At which pressure does the lattice parameter a of LiC (Immm) reach 3.4312 Å, within 0.0100 Å? I answer this with PET-OMat-S+D3(BJ) calculations in UPET. You can choose among 0, 2, 4 and 8 GPa, since these are the settings at which runs can be done.

I begin with 0 GPa, which yields 3.5403 Å. The current result is too high. I use the fact that pressure usually shortens the lattice parameters to choose the side, and run 2 GPa. The result is 3.4782 Å. By a straight line through the two most recent points, the target lies at about 3.5 GPa. At 4 GPa, the closest setting I can use, I get 3.4284 Å. That is within the tolerance, which ends the search.